The question: at which thickness of a film with (11-20) faces does the mean nearest-neighbour distance of InAlSb2 (P3m1) reach 2.7173 Å, within 0.0002 Å? We answer it with MACE-MPA-0 calculations in MACE. Runs are possible only at 4.5, 6.7, 8.9 and 11.2 Å.

Starting at 6.7 Å gives 2.7106 Å.

The value is too low. We do not yet know the direction, so we try 8.9 Å. This gives 2.7172 Å. That is close enough to 2.7173 Å. We stop here.